At which strain along [0001] under uniaxial stress does the minimum optical phonon frequency of LiAlO2 (R-3m) reach 270.5 cm⁻¹, within 0.9 cm⁻¹? Calculations with r2SCAN in the unnamed code answer this. The available settings are limited to -1.5, -1, -0.5 and 0 %.

At 0 %, the first result is 258.2 cm⁻¹.

Run one, at the end of the available range, fell short of the target. This left settings on a single side only. The next choice was -0.5 %, with a result of 264.1 cm⁻¹.

A linear estimate points to roughly -1.04 %, so the next run is at the nearest setting, -1 %. It gives 270.0 cm⁻¹.

This meets the target of 270.5 cm⁻¹ within the tolerance, and the search stops after three runs.